## Which strain along [010] under uniaxial stress gives SrSnO3 (Pnma) the mean nearest-neighbour distance I want

Goal: a mean nearest-neighbour distance of 2.156 Å for SrSnO3 (Pnma), within 0.001 Å, by adjusting the strain along [010] under uniaxial stress. Calculations: rigid-ion Morse, LAMMPS 22 Jul 2025. I have -1, 0, +1 and +2 % to choose from when setting up runs, and nothing in between.

I began with +1 % and got 2.166 Å.

The result so far is too high. Since stretching a crystal usually moves its atoms apart, I moved to -1 %, which gives 2.156 Å. That is close enough to 2.156 Å, so I ended the search here.